## Films that contain calcium screened for density of states near the Fermi level

We look for a density of states near the Fermi level of 0.456 states/eV per atom, within 0.020 states/eV per atom, among 9 films that contain calcium. Each candidate gets its own PBEsol calculation in GPAW 26.7.0.

The mean nearest-neighbour distance of every candidate has been calculated before. These values appear in the table.

```
candidate      crystal structure                     film  mean nearest-neighbour distance (Å)
Ca3Au(010)                  Pnma                   14.6 Å                                 2.99
CaSiGe(11-20)                R3m                    5.8 Å                                 2.62
CaLaCd2(110)             Heusler                    5.4 Å                                 3.18
CaSi2(11-20)                   –  12 Å, Ca at the surface                                 2.60
Ca2Cu(010)                  Pnma                    6.2 Å                                 2.77
CaPd2As2(100)             I4/mmm                    8.6 Å                                 2.57
CaN2(100)                 I4/mmm                    7.1 Å                                 1.61
CaBi2(001)                  Cmcm                    4.5 Å                                 3.06
CaNi2Ge2(100)             I4/mmm                    4.0 Å                                 2.40
```

Earlier work on films that contain calcium links mean nearest-neighbour distance to density of states near the Fermi level. A larger mean nearest-neighbour distance mostly comes with a higher density of states near the Fermi level. The choice of candidates follows this. For the first candidate, CaNi2Ge2(100), the density of states near the Fermi level is 0.689 states/eV per atom. Since the result is too high, the next choice is CaN2(100), with a smaller mean nearest-neighbour distance of 1.61 Å. The calculation gives 0.463 states/eV per atom. This crystal is the one we were looking for. The search ends after two runs.